The question here is what pressure brings the volume per atom of LuYAl2O6 (P4/mmm) to 9.77 Å³, within 0.01 Å³. Runs with PBEsol in VASP are used to find it. The settings covered by the runs are 0, 1.5, 3, 4.5 and 6 GPa. No other settings can be checked with this data.

At 0 GPa, the first calculation gives 9.86 Å³. So far the value is too high. It is known that pressure lowers the volume per atom. This points to 1.5 GPa as the next setting, and the run there gives 9.79 Å³.

Moving further in the same direction, the run at 4.5 GPa gives 9.67 Å³. One of the runs at 1.5 GPa and 4.5 GPa is above the target and the other below, so 3 GPa is tried next. It gives 9.73 Å³. No available setting gives a result close enough to 9.77 Å³. The target lies between the results of two neighbouring settings, 1.5 GPa and 3 GPa, and neither is within the tolerance. 1.5 GPa comes closest, with 9.79 Å³. On a straight line between the two results, the target falls at about 2.0 GPa.

For reference, every run mentioned so far is collected in the following table in the order it was carried out.

```
pressure (GPa)  volume per atom (Å³)
0                               9.86
1.5                             9.79
4.5                             9.67
3                               9.73
```